To locate the pressure that brings the mean nearest-neighbour distance of ZrPbS (P4/nmm) to 2.6565 Å (tolerance 0.0006 Å), we carried out a series of PBEsol calculations with Quantum ESPRESSO 7.5. Calculations are available only at the following settings: 0, 0.5, 1 and 1.5 GPa.

The search started at 0 GPa with a result of 2.6643 Å. Because pressure usually brings the atoms closer together, a value that is too high indicates on which side the target lies. The next run was therefore made at 0.5 GPa and yielded 2.6612 Å. The direction was correct but the step too small, and a further run at 1 GPa yields 2.6579 Å. The value approached the target but did not reach it. A run further along, at 1.5 GPa, gives 2.6547 Å. Between the neighbouring settings 1 GPa and 1.5 GPa, the computed values enclose the target of 2.6565 Å, yet both lie outside the tolerance. The best available result is therefore that of 1 GPa, 2.6579 Å. On linear interpolation, the target would be reached at approximately 1.22 GPa.